## Crystals that contain rubidium: locating a target Young's modulus

Calculations with PBE in CP2K 2026.2, done one candidate at a time, are used to find which of 15 crystals that contain rubidium has a Young's modulus of 57 GPa within 2 GPa.

Earlier calculations give the volume per atom of each candidate, as listed below.

\begin{tabular}{lrr}
\hline
candidate & structure & volume per atom (Å³) \\
\hline
Rb2PtSi2 & P-3m1 & 41.941 \\
Rb2TeBr6 & Fm-3m & 38.216 \\
CsRbICl & R3m & 48.586 \\
Rb2WCl6 & Fm-3m & 29.565 \\
Rb2Zr2O5 & P4/mmm & 17.293 \\
RbKCd2F6 & Fm-3m & 18.263 \\
RbScZnN2 & P-4m2 & 19.513 \\
Rb2SeBr6 & Fm-3m & 35.758 \\
Rb4PdPtC4 & C2/m & 27.468 \\
RbI & CsCl type & 45.437 \\
Rb2PtC2 & P-3m1 & 27.422 \\
Rb2SnBr6 & Fm-3m & 37.275 \\
RbPbI3 & cubic perovskite & 52.883 \\
Rb4Br3Cl & Pm-3m & 42.179 \\
RbScCdN2 & P-4m2 & 21.907 \\
\hline
\end{tabular}

Among crystals that contain rubidium, a larger volume per atom has mostly gone with a lower Young's modulus in earlier results, and the search uses this to choose.

Starting with Rb4PdPtC4 gives 39 GPa. Since the result falls short of the target, RbScZnN2 follows, its volume per atom being smaller at 19.513 Å³. The result is 48 GPa. The value is below the target. A candidate with a smaller volume per atom, Rb2Zr2O5 at 17.293 Å³, gives 105 GPa. Linear estimate: a volume per atom near 19.162 Å³. The closest remaining candidate is RbKCd2F6, at 18.263 Å³, with a result of 58 GPa. The search ends here, since this crystal meets the target of 57 GPa.